In this example we had 10 crystals that contain bismuth and wanted to find one with a density of 10.4 g/cm³, within 0.2 g/cm³. We calculated the density with r2SCAN in VASP, one candidate at a time. Before starting, we collected the known mean atomic mass of each candidate in a table.

| candidate | mean atomic mass (u) |
|---|---|
| Al3Bi2As (P3m1) | 95.64 |
| In2AuBi (F-43m) | 158.90 |
| GaBi (CsCl type) | 139.35 |
| Bi2O3 (P-3m1) | 93.19 |
| InCu4Bi (P-6m2) | 96.33 |
| LiBiO2 (R-3m) | 61.98 |
| Ga4BiP3 (P-43m) | 72.60 |
| CuBiTeO (P4/nmm) | 104.03 |
| Al2BiP (P3m1) | 73.48 |
| Cu3BiSe4 (C2/m) | 89.44 |

Our choice was guided by earlier results for crystals that contain bismuth. In those, a higher mean atomic mass had mostly come with a higher density. As the first candidate we took Al2BiP. The result was 4.7 g/cm³. Too low. We moved to a crystal with a higher mean atomic mass and chose GaBi, at 139.35 u. Its result was 9.2 g/cm³. The last two results defined a straight line, which met the target at a mean atomic mass of about 156.92 u. We chose In2AuBi (158.90 u) as the closest match and obtained 10.4 g/cm³. The value lay within the tolerance, so this crystal was the one, and the search was complete after three runs.